Here the aim is to find, among 15 crystals that contain magnesium, one with a shear modulus of 89 GPa, within 3 GPa. The calculations use SevenNet-0 in SevenNet and cover one candidate at a time. For each candidate, the formation energy is already known from earlier calculations. The following table gives these values.

| candidate | formation energy (eV/atom) |
|---|---|
| MgAl2O4 (spinel) | -3.0149 |
| MgAs2H4O8 (P-1) | -1.3754 |
| MgZn2 (cubic Laves) | -0.1242 |
| MgTa2O6 (P-42_1m) | -2.8776 |
| MgAg (R-3m) | -0.1449 |
| Mg3In2SiO8 (Cm) | -2.2998 |
| MgTaO3 (cubic perovskite) | -2.2342 |
| Mg3N2O8 (P2_1/c) | -1.2563 |
| Mg10GeBi (C2) | -0.0298 |
| MgNb2O6 (Cmmm) | -2.5994 |
| Mg4ZnCdO6 (C2/m) | -2.1807 |
| Mg5Cu2O7 (I4/mmm) | -2.0621 |
| MgSi2Ge2Sn3N8 (P1) | -0.3193 |
| CaMg3Se4 (Pm-3m) | -1.3846 |
| Mg2HfSiO6 (R3) | -2.9215 |

Among crystals that contain magnesium, the formation energy and the shear modulus mostly move in opposite directions. So a higher formation energy points to a lower shear modulus. This guides the next choice. MgSi2Ge2Sn3N8 is the first candidate. Its shear modulus is 45 GPa. This lies below the target. A crystal with a lower formation energy is tried next: Mg5Cu2O7, at -2.0621 eV/atom. The result is 62 GPa. The result is too low. The next candidate is MgAl2O4, with a lower formation energy of -3.0149 eV/atom. It gives 88 GPa. That matches the target. No further crystal needs to be checked.